**Dependence of the mean nearest-neighbour distance of CoAgSi2 (Pmc2_1) on share of Si replaced by Ge**

At which share of Si replaced by Ge does CoAgSi2 (Pmc2_1) attain a mean nearest-neighbour distance of 2.376 Å, to within 0.003 Å? This was determined from PBE calculations performed with SIESTA. Calculations are available only at the following settings: 0, 25, 50 and 75 %.

The first setting, 50 %, gives a value of 2.386 Å.

As the result lies above the target and a single run does not indicate which way to proceed, we tried 25 %, which gives 2.376 Å. The result is within the tolerance, so no further runs were required.